## Finding the thickness of a film with (110) faces that gives AlP (zinc blende) the wanted band gap

For AlP (zinc blende), I'm looking for the thickness of a film with (110) faces that gives a band gap of 2.185 eV ± 0.050 eV, using PBEsol in ABINIT. For this check, the available settings are 3.9, 7.7, 11.6 and 15.5 Å, so the answer has to come from one of those.

Starting point 15.5 Å, result 1.110 eV. The value from the first run is too low, and that run used the end setting of the range. So the only settings worth trying are on the opposite side. With 7.7 Å the result is 1.285 eV. That moved toward the target but fell short. The next run, at 3.9 Å, gives 2.184 eV. Close enough to the target of 2.185 eV. Done after three runs.

Below is the full list of runs, in the order I made them.

```
thickness (Å)  band gap (eV)
15.5                   1.110
7.7                    1.285
3.9                    2.184
```